Question: at which share of Rh replaced by In does the longitudinal speed of sound of CuRhO2 (R-3m) reach 5.2 km/s, within 0.1 km/s? Answered with PET-OMAD-S calculations in UPET. The available settings are 0, 33.3, 66.7 and 100 %, and no runs can be made at other values.

The first run, at 0 %, gives 5.6 km/s. With the first run at one end of the range and its value too high, there is only one direction left to search. 33.3 % comes next and yields 5.5 km/s.

Not far enough yet. 100 %, further on, yields 5.2 km/s. This meets the target within the tolerance, and no further runs are needed.

The table gives every run in the order it was carried out.

```json
[
  {"share replaced (%)": 0, "longitudinal speed of sound (km/s)": 5.6},
  {"share replaced (%)": 33.3, "longitudinal speed of sound (km/s)": 5.5},
  {"share replaced (%)": 100, "longitudinal speed of sound (km/s)": 5.2}
]
```